The aim is to locate the strain along [100] under uniaxial stress for which HfTiNi2Si4 (Pm) has a transverse strain of 0.720 %, accurate to 0.070 %, and VASP 6.6.1 calculations at the PBE level serve this purpose. It should be kept in mind that the available settings are limited to -2, -1, +1 and +2 %.

Starting at +2 %, one obtains −0.636 %. The result so far was too low, and since a crystal that is stretched in one direction usually shrinks across it, the next run used +1 %, which gave −0.330 %. The last two results, joined by a straight line, point to a setting of about −2.4 %. The nearest one, −2 %, gives 0.761 %. This lies within the tolerance, and the search ended there.